Which pressure gives In2Ag2Si (Cm) a volume per atom of 16.716 Å³, to within 0.100 Å³? Runs with PBEsol in VASP 6.6.1 settle the question. For this task, you pick your runs from 0, 4, 8 and 16 GPa and from nothing else.

The search begins at 0 GPa, which gives 19.549 Å³.
So far the result is too high. We know that pressure lowers the volume per atom. This tells us which side to search, and the next run uses 4 GPa, which gives 18.389 Å³.
Drawing a straight line through the last two results puts the target near 9.8 GPa. The run at 8 GPa, the nearest setting, gives 17.727 Å³.
A linear estimate from the last two runs points to about 14.1 GPa. You take the closest setting, 16 GPa, and get 16.725 Å³.
The value is within the tolerance, and the search ends after four runs.